Here is our question. Which of 12 crystals that contain phosphorus has a Young's modulus of 92.3 GPa, within 4.0 GPa? We calculate the Young's modulus for one candidate at a time, using PET-OMat-S in UPET.

Before we start, let us look at what is known. Earlier calculations provide the formation energy of each candidate. The table lists them.

```
candidate     structure  formation energy (eV/atom)
MgVPBr           P4/mmm                     -0.3179
AlGa2AsP2          Imm2                     -0.4456
B3P2N              Imm2                     -0.3811
GaIn5As3P3         P3m1                     -0.2332
Al2PN              R-3m                     -0.4838
In4BiSbP2          Pmm2                     -0.0793
Al4In2BiAs4P       P3m1                     -0.2841
Al2Ga3Sb4P           Cm                     -0.1803
Al2Ga3SbAs3P         Cm                     -0.3299
Mn4P              Pm-3m                      0.3556
GaIn2As2P          Immm                      0.0104
Al3As2P          Cmc2_1                     -0.5263
```

The formation energy is a good guide here. For crystals that contain phosphorus, earlier results show that a higher formation energy mostly means a lower Young's modulus. We choose candidates with this in mind.

The search starts at In4BiSbP2. There the Young's modulus is 51.0 GPa. This falls short of the target. Next we look for a lower formation energy. We take Al2Ga3Sb4P, whose formation energy is -0.1803 eV/atom. It yields 76.0 GPa. A straight line through the last two results puts the target at a formation energy of about -0.2462 eV/atom. Of the remaining candidates, GaIn5As3P3 comes nearest (-0.2332 eV/atom), and it gives 74.0 GPa. The result for GaIn5As3P3 moved away from the target. This goes against the rule of thumb. So the formation energy is not all that counts. We continue the search. As the last result was too low, the search moved to a lower formation energy and took Al4In2BiAs4P (-0.2841 eV/atom), giving 69.5 GPa. The result for Al4In2BiAs4P is a surprise. It lies further from the target, although the formation energy suggested otherwise. The formation energy is not the only factor. The search continues. Being too low, the result calls for a lower formation energy. Al2Ga3SbAs3P, with -0.3299 eV/atom, gives 93.2 GPa. This crystal fits. The search is over.